**Finding the biaxial strain in the (0001) plane that gives GePbB2O6 (R-3) the wanted volume per atom**

Which biaxial strain in the (0001) plane gives GePbB2O6 (R-3) a volume per atom of 11.50 Å³, within 0.01 Å³? Calculations with CHGNet 0.3.0 in the chgnet package settle this. We can run the calculations only at -1.5, -1, -0.5 and 0 %.

The first run, at 0 %, gives 11.53 Å³. The current value is too high. Physics tells us that stretching a crystal usually gives it more volume. On that basis we pick -1 % next and get 11.47 Å³.

A straight line through the last two points meets the target at roughly -0.50 %. At -0.5 %, the nearest setting, we get 11.50 Å³. With this result inside the tolerance, the search is complete.